### Adjusting the share of As replaced by P to set the band gap of BAs (wurtzite)

The question was at which share of As replaced by P the band gap of BAs (wurtzite) would reach 1.244 eV, within 0.003 eV. Calculations with r2SCAN in the unnamed plane-wave code were used to answer it. Only the settings 0, 25, 50, 75 and 100 % were open to calculation.

The value obtained in the first run, at 75 %, was 1.217 eV.
The value was too low. Since one run alone did not indicate the direction, a second one followed at 25 %, giving 1.244 eV.
This was within the tolerance: 25 % gave 1.244 eV, and the target of 1.244 eV was reached after two runs.